Calculations at the PBEsol level with Quantum ESPRESSO 7.5 were used to find the biaxial strain in the (001) plane for which the mean nearest-neighbour distance of CsAu (CsCl type) equals 3.5916 Å to within 0.0010 Å. The search is limited to the values -1, -0.5, 0, +0.5 and +1 %, at which calculations can be performed.

At +0.5 %, a value of 3.5977 Å was obtained.

The value obtained so far was too high. Since stretching a crystal usually moves its atoms apart, the search moved to 0 %, which gave 3.5921 Å.

The deviation from the target of 3.5916 Å is smaller than the tolerance, and the search was stopped at this point.